The task was to identify, among 8 crystals of two elements, a crystal with a density of 3.2 g/cm³ ± 0.3 g/cm³. I calculated candidates one by one using r2SCAN+rVV10 in VASP 6.6.1.

Below, each candidate is shown with its mean atomic mass, known in advance.

| candidate | structure | mean atomic mass (u) |
|---|---|---|
| HfO2 | fluorite | 70 |
| InSb | I-4m2 | 118 |
| LaN | CsCl type | 76 |
| WC | WC type | 98 |
| TiAl3 | I4/mmm | 32 |
| SnH2 | I4_1/amd | 40 |
| MoSi2 | Pn-3m | 51 |
| LiH | rock salt | 4 |

Earlier results for crystals of two elements show that those with a higher mean atomic mass mostly have a higher density. I use this to guide the choice.

I began with LaN, whose density I calculated as 8.1 g/cm³. The result is above the target. Next came SnH2, with a lower mean atomic mass of 40 u, which gave 4.2 g/cm³. The two latest results, joined by a straight line, point to a mean atomic mass of roughly 31 u. I chose TiAl3, whose mean atomic mass of 32 u is closest, and got 3.4 g/cm³. That matches the target of 3.2 g/cm³ within the tolerance, so this is the crystal I was after.